## Finding the biaxial strain in the (0001) plane that gives Ba2SO (R-3m) a wanted minimum direct gap

The task: find the biaxial strain in the (0001) plane at which Ba2SO (R-3m) has a minimum direct gap of 2.406 eV, to within 0.007 eV. Each run is an rSCAN calculation in GPAW. All structures had first been relaxed with a separate method, PBEsol. Only the settings -1, 0, +1 and +2 % are available for runs.

The first run, at 0 %, gives 2.357 eV. This is below the target, but one point does not give a direction. A second run at +2 % gives 2.446 eV.

A straight line through the last two runs reaches the target at about +1.1 %. The nearest available setting is +1 %, which gives 2.405 eV. This is within the tolerance, so the search stops here.

The following table summarises each run in the order of calculation.

```
strain (%),minimum direct gap (eV)
0,2.357
2,2.446
1,2.405
```